# Picking one of the crystals that contain sodium by its minimum direct gap

The goal is to find which of 9 crystals that contain sodium has a minimum direct gap of 1.693 eV, within 0.090 eV. The minimum direct gap is calculated with r2SCAN in the unnamed code, one candidate at a time. We begin with known values. The following table gives the mean nearest-neighbour distance of each candidate from earlier calculations.

| candidate | mean nearest-neighbour distance (Å) |
|---|---|
| KNa2CuO2 (I4mm) | 2.11 |
| NaLiS2 (P3m1) | 2.45 |
| K2Na3F5 (I4/mmm) | 2.31 |
| NaBiTe2 (R-3m) | 3.18 |
| NaBiS2 (R-3m) | 2.86 |
| NaBiSe2 (R-3m) | 2.98 |
| Na2Si2O5 (P4/mmm) | 1.87 |
| NaLaHf2O6 (Cmmm) | 2.17 |
| NaBiO2 (R-3m) | 2.44 |

We use a trend to guide the search. For crystals that contain sodium, earlier results link a larger mean nearest-neighbour distance to a smaller minimum direct gap in most cases.

I started with NaLaHf2O6. The calculation gives 3.872 eV. The last result is above the target. So I looked for a larger mean nearest-neighbour distance. NaBiS2 has a mean nearest-neighbour distance of 2.86 Å and gives 1.949 eV. I drew a straight line through the last two results. It meets the target at a mean nearest-neighbour distance of roughly 2.95 Å. NaBiSe2 is nearest to this, with 2.98 Å, and gives 1.616 eV. This crystal meets the target. No further candidates need to be checked.